The aim is to find the strain along [0001] under uniaxial stress at which the density of MoN (P6_3mc) reaches 9.382 g/cm³, within 0.006 g/cm³. Calculations with PBEsol in the unnamed code are used. Results can be obtained for -4.5, -3, -1.5 and 0 %, but not for intermediate or other settings.

The run at 0 % comes first and gives 9.296 g/cm³.

The value so far is too low. Since stretching a crystal usually lowers its density, the next setting is -3 %, which gives 9.379 g/cm³.

With the target of 9.382 g/cm³ met within tolerance, no further run is needed. The search took two runs.